We look for the pressure at which the lattice parameter a of TiTa (P3m1) equals 2.8875 Å, allowing a tolerance of 0.0020 Å. The answer comes from calculations with PET-OMat-S in UPET. Keep in mind that runs exist only for 0, 1.5, 3 and 6 GPa, so the answer must be one of these settings.

At 1.5 GPa, the starting point, the result is 2.9114 Å. Because pressure usually shortens the lattice parameters, a result that is too high tells us which side to search on. The next run uses 3 GPa and gives 2.9034 Å. A linear estimate from the last two results puts the target near 6.0 GPa. We run the closest available setting, 6 GPa, and obtain 2.8862 Å. This is close enough to 2.8875 Å to stop, after three runs in total.